The question was at which share of Sn replaced by Pb the volume per atom of Si4Ge3Sn3 (Cm) reached 27.489 Å³, within 0.060 Å³. It was answered with PBE calculations in VASP 6.6.1. Runs were available for 0, 33.3, 50, 83.3 and 100 %, and only for these.

The run at 33.3 % came first and yielded 26.458 Å³. Too low so far. The direction could not be told from one run, so a run at 83.3 % was added, which gave 27.347 Å³.

The step had been in the right direction but too short. The next run, at 100 %, went further and gave 27.640 Å³. Between the neighbouring settings 83.3 % and 100 %, the results bracketed the target of 27.489 Å³, yet neither lay within the tolerance. The nearer of the two was 83.3 %, at 27.347 Å³. Interpolating in a straight line gave about 91 % for the target.